The aim is to find the shear strain between [001] and [010] at which TaNb3V2C3 (Cm) reaches a mean nearest-neighbour distance of 2.1105 Å, to within 0.0008 Å. We use MACE-MPA-0 calculations, run in MACE. We can only run the calculation at 0, +2.25, +4.5 and +6.75 %.

The first run, at 0 %, gives 2.1159 Å.

A first run at the outermost setting gave a value that was too high. The only way to go from there is toward the other end, so we tried +4.5 % next and got 2.1055 Å.

A linear estimate based on the last two runs gives about +2.3 %. The closest available choice is +2.25 %, which yields 2.1109 Å.

This meets the target of 2.1105 Å within the tolerance, so no further runs are needed.